The search covers 10 crystals of three elements, of which one with a minimum direct gap of 1.24 eV, to within 0.20 eV, is required. Each candidate is calculated individually with HSEsol+SOC in the unnamed code. The crystal structures had been relaxed beforehand with r2SCAN.

For each candidate, the mean atomic mass is already available and is listed below.

```
candidate         structure  mean atomic mass (u)
Ca4TeSe3              Pm-3m                 65.60
ScBN2                   R3m                 20.95
Al5Sb4As                R3m                 69.69
BaZrO3     cubic perovskite                 55.31
BaZrSe3    cubic perovskite                 93.09
AlBN2                   R3m                 16.45
Si5SnN8                  Pm                 26.51
Mg4TeSe3              Pm-3m                 57.72
Zn5Te2Se3               R3m                 81.90
Cd5Te2Se3               R3m                105.42
```

Previous results for crystals of three elements indicate that the minimum direct gap is mostly smaller where the mean atomic mass is higher. This relation informs the selection.

Mg4TeSe3 is calculated first and gives 1.78 eV. This result is too high, so a crystal with a higher mean atomic mass is taken next: Ca4TeSe3, with a mean atomic mass of 65.60 u. It gives 2.51 eV. Against the expected tendency, Ca4TeSe3 lies further from the target than before. The mean atomic mass evidently does not determine the outcome on its own, and the search proceeds. Being too high, this value points to a crystal with a higher mean atomic mass. Zn5Te2Se3, with 81.90 u, is calculated next and gives 1.11 eV. With this value, the crystal meets the target of 1.24 eV and the search is complete after three runs.